Search among crystals of space group P-6m2 for a specified mean nearest-neighbour distance

A mean nearest-neighbour distance of 2.1196 Å, to within 0.0400 Å, is sought among 14 crystals of space group P-6m2. One candidate at a time is calculated with SevenNet-l3i5 in SevenNet.

The candidates are listed below together with their known mean atomic mass.

```
candidate   mean atomic mass (u)
MgTiInC                    49.75
Sc2AlInO6                  32.77
CuBC                       28.79
NbVN2                      42.97
Cu6PtRh                    84.91
MgAu4Ge                   147.47
Ni4SiGe                    55.91
NaAl2CuO4                  25.56
La2HSeSF                   68.14
Ru6GePb                   110.78
Ba2Sc2As2C                 75.20
Sr2Cd5Ag5                 106.39
TaWC2                      97.20
SrGaGe                     76.66
```

The choice is guided by earlier results for crystals of space group P-6m2, in which the mean nearest-neighbour distance is mostly larger where the mean atomic mass is higher.

1. Starting with Ru6GePb, the result is 2.6982 Å.
2. Too high a value calls for a lower mean atomic mass, and Ni4SiGe, with 55.91 u, is calculated next, yielding 2.3478 Å.
3. As the value lies above the target, Sc2AlInO6 is selected, having a lower mean atomic mass of 32.77 u. It gives 2.0145 Å.
4. By a straight line through the last two points, the target lies near a mean atomic mass of 40.07 u. NbVN2, with 42.97 u, comes closest and gives 2.1251 Å.

The target, 2.1196 Å, is met by this crystal, which is therefore the one sought.